The question here is which pressure brings the lattice parameter c of Ba2LaTaO6 (C2/m) to 6.118 Å, within 0.004 Å. We answer it with r2SCAN calculations in the unnamed code. Runs are possible at 0, 2.5, 5 and 10 GPa, and at no other settings.

A first calculation at 0 GPa yields 6.169 Å. The value so far is too high. Since pressure usually shortens the lattice parameters, the next setting to try is 5 GPa, which gives 6.118 Å. That is close enough, and the search ends.